Among 10 crystals that contain zirconium, we look for a formation energy of -1.04 eV/atom, within 0.10 eV/atom. Calculations with MACE-MPA-0 in MACE 0.3.16 handle one candidate at a time.

Each candidate's mean nearest-neighbour distance is already known from past calculations. The table gathers them in one place.

| candidate | mean nearest-neighbour distance (Å) |
|---|---|
| ZrWTe8 (P422) | 2.858 |
| Zr8Al2C3N3 (P-3m1) | 2.378 |
| Ba2ZrTiO6 (Amm2) | 2.144 |
| ZrCoBi (half-Heusler) | 2.689 |
| Ca2ZrSnO6 (Fm-3m) | 2.217 |
| Zr2InN (P6_3/mmc) | 2.488 |
| ZrWSiC (R3m) | 2.287 |
| ZrHfO4 (Pban) | 2.058 |
| Zr2TiSiO8 (P-4m2) | 1.942 |
| LaNd3Zr4O14 (R-3m) | 2.180 |

For crystals that contain zirconium, the mean nearest-neighbour distance and the formation energy tend to rise together. Earlier results show that a larger mean nearest-neighbour distance mostly means a higher formation energy. The search follows that hint. Starting with ZrCoBi, we get -0.41 eV/atom. This is above the target. A candidate with a smaller mean nearest-neighbour distance should help, and Zr2InN has one, at 2.488 Å. Its result is -1.09 eV/atom. It lies within the tolerance, so this is the crystal that was sought. The search took two runs.